**Target Young's modulus among crystals that contain silver**

This page records a search among 8 crystals that contain silver for a Young's modulus of 58.6 GPa, with a tolerance of 2.0 GPa. Each candidate is calculated in turn with PBEsol in VASP 6.6.1. Earlier calculations give the following volumes per atom for the candidates.

```json
[
  {"candidate": "InAgTeSe (I2_12_12_1)", "volume per atom (Å³)": 30.07},
  {"candidate": "AgPb (P4/mmm)", "volume per atom (Å³)": 22.87},
  {"candidate": "Li2AgGe (Heusler)", "volume per atom (Å³)": 14.54},
  {"candidate": "Li2NbAgS4 (P-42m)", "volume per atom (Å³)": 26.60},
  {"candidate": "Li5AgI6 (P31m)", "volume per atom (Å³)": 32.04},
  {"candidate": "Ag3Pt (Pmmm)", "volume per atom (Å³)": 16.09},
  {"candidate": "Ti3Ag (Cu3Au type)", "volume per atom (Å³)": 16.39},
  {"candidate": "Cu3AgBr4 (Pm-3m)", "volume per atom (Å³)": 19.61}
]
```

Among crystals that contain silver, a larger volume per atom has mostly gone with a lower Young's modulus in earlier results. We use this to choose the next candidate.

Starting with Li2NbAgS4, the result is 21.3 GPa.

This is below the target, so we move to a crystal with a smaller volume per atom, namely Cu3AgBr4 (19.61 Å³), which gives 37.7 GPa.

The result is too low. Choosing a smaller volume per atom, we take Ag3Pt, whose volume per atom is 16.09 Å³, and get 121.8 GPa.

Since the value is too high, a crystal with a larger volume per atom comes next. That is Ti3Ag, at 16.39 Å³, and it yields 56.5 GPa.

We have stopped the search here. The closest value we found was 56.5 GPa, for Ti3Ag, whereas the results to date and the guiding rule put the volume per atom of the wanted crystal between 16.09 Å³ and 16.39 Å³. None of the candidates not yet tried lies within that window.